Adjusting the biaxial strain in the (001) plane to obtain the required density in GaCuSeS (Cc)

The aim is to find the biaxial strain in the (001) plane at which the density of GaCuSeS (Cc) reaches 4.852 g/cm³, to within 0.004 g/cm³. This is answered with PET-OMat-S calculations in UPET. Runs may be carried out at -0.75, 0, +0.75 and +1.5 %, and at no other settings.

Run one is made at +1.5 % and gives 4.824 g/cm³.

The value so far is too low. Since stretching a crystal usually lowers its density, the next setting lies on the side this indicates, and 0 % gives 4.881 g/cm³.

On a linear estimate from the two most recent runs, the target lies near +0.76 %. A run at +0.75 %, the nearest available setting, gives 4.851 g/cm³.

The target is reached to within tolerance, and the search ends.

The following table sets out all of the runs above, in the order in which they were performed.

```
strain (%)  density (g/cm³)
1.5                   4.824
0                     4.881
0.75                  4.851
```